Using the unnamed code with PBEsol, we search for the strain along [0001] under uniaxial stress at which TiCrC2 (R-3m) has a density of states near the Fermi level of 0.557 states/eV per atom, to within 0.008 states/eV per atom. Runs can be done at -3.6, -2.4, -1.2 and 0 %, but not at any setting in between or beyond.

Our starting point is 0 %, which gives 0.473 states/eV per atom.

The value from the first run, taken at one end of the settings, is too low. Settings on one side are all that is left to try. Next comes -2.4 %, giving 0.531 states/eV per atom.

A linear estimate from the last two runs points to about -3.5 %. We use -3.6 %, the nearest setting we can run, and obtain 0.572 states/eV per atom.

The search ends without a match. The neighbouring settings -3.6 % and -2.4 % give results on either side of 0.557 states/eV per atom, and neither falls within the tolerance. Closest is -3.6 %, at 0.572 states/eV per atom. Drawing a straight line between them puts the target at roughly -3.2 %.